**Which of the crystals that contain niobium has the wanted mean nearest-neighbour distance**

This search goes through 13 crystals that contain niobium to find one with a mean nearest-neighbour distance of 2.6593 Å within 0.0300 Å. Candidates are calculated one by one using r2SCAN+rVV10 in the unnamed plane-wave code.

The following table gives the known mean atomic mass for each candidate.

```
candidate            mean atomic mass (u)
ScNb2InSe4S4 (Cm)                   65.81
LaNbAlPbO6 (P4/nmm)                 56.20
NbSnS4 (P-3m1)                      56.64
NbTe2 (R3m)                        116.04
Nb3Ga (Pm-3n)                       87.11
Ca2NbBiO6 (Amm2)                    47.80
TiTaNbRu3 (P4mm)                   104.16
NbMoSeS3 (Pm)                       60.67
NbSn3S8 (P-3m1)                     58.79
Li2Nb4O11 (C2/m)                    33.03
Nb3AsP2 (C2)                        69.26
NbMoS4 (C2/m)                       52.85
TaNbC2 (P4/mmm)                     74.47
```

Within crystals that contain niobium, earlier results link the two properties. Crystals with a higher mean atomic mass mostly have a larger mean nearest-neighbour distance, and we pick the next candidate with this in mind.

For LaNbAlPbO6, the first crystal we try, the result is 2.0704 Å. Since the result is too low, the next candidate should have a higher mean atomic mass. We take TiTaNbRu3 (104.16 u) and get 2.6614 Å. With this result, the crystal we were after has been found.